At which thickness of a hydrogen-capped film with (110) faces does the minimum direct gap of SiGe (zinc blende) reach 2.35 eV, within 0.08 eV? To answer this, calculations with GLLB-SC in GPAW 26.7.0 are run at several settings. It should be kept in mind that the geometries come from a prior relaxation with PBEsol. For this question we are restricted to runs at 3.9, 5.9, 7.9 and 9.8 Å.

We begin at 9.8 Å, where the calculation yields 1.68 eV. With the first setting at the end of the range giving a value that is too low, there is only one direction left in which to look. The search therefore continues with 7.9 Å, which yields 1.91 eV. Moving further in the same direction, to 5.9 Å, follows from the last step having come up short. The result there is 2.33 eV. That is within the tolerance around the target of 2.35 eV, which brings the search to an end.